Problem: at which biaxial strain in the (001) plane does the lattice thermal conductivity at 300 K of GaSb (zinc blende) reach 35.5 W/(m K), within 0.2 W/(m K)? I answer this with r2SCAN calculations in the unnamed code. Runs are only possible at -2, -1, 0, +1 and +2 %.

Starting at 0 %, I get 37.4 W/(m K). Since the result is too high and a single run shows no direction, I add a run at −1 %. It yields 38.2 W/(m K). From the last two points, a straight line gives roughly +2.4 %. The closest setting I can use is +2 %, and it gives 33.6 W/(m K). A linear estimate from the last two runs puts the target at about +0.8 %. I use the nearest setting, +1 %, and obtain 35.6 W/(m K). That is close enough to the target of 35.5 W/(m K), and I stop.